### Selection from sheets that contain selenium by electron affinity

Which of 13 sheets that contain selenium has an electron affinity of 5.46 eV, within 0.06 eV, is examined here with rVV10 in VASP 6.6.1, the electron affinity being calculated for one candidate at a time.

Earlier calculations provide the band gap for each candidate, as summarized below.

| candidate | form | band gap (eV) |
|---|---|---|
| SbSe2 | 2 layers | 0.729 |
| AsSe2 | single layer | 1.433 |
| GeSe | single layer | 1.219 |
| Al2Se5 | single layer | 1.424 |
| Hf2SeS3 | 2 layers | 0.901 |
| PtSnSe4 | 2 layers | 0.648 |
| HfSe2 | 4 layers | 0.440 |
| ZrSeS | 2 layers | 0.729 |
| Zr2SeS3 | single layer | 0.826 |
| Bi4Se3S3 | single layer | 1.002 |
| Cr2SiGeSe6 | single layer | 0.868 |
| Hf2TiSe4S2 | 2 layers | 0.185 |
| WMoSe4 | 2 layers | 1.124 |

In earlier results for sheets that contain selenium, crystals with a larger band gap were mostly found to have a smaller electron affinity, and this was taken into account in choosing the next candidate. The first candidate is GeSe, for which an electron affinity of 3.56 eV is obtained. To raise the result, a crystal with a smaller band gap is selected: Hf2TiSe4S2 (0.185 eV). Its calculation yields 5.48 eV. This crystal meets the target within the tolerance and is thus the one being looked for.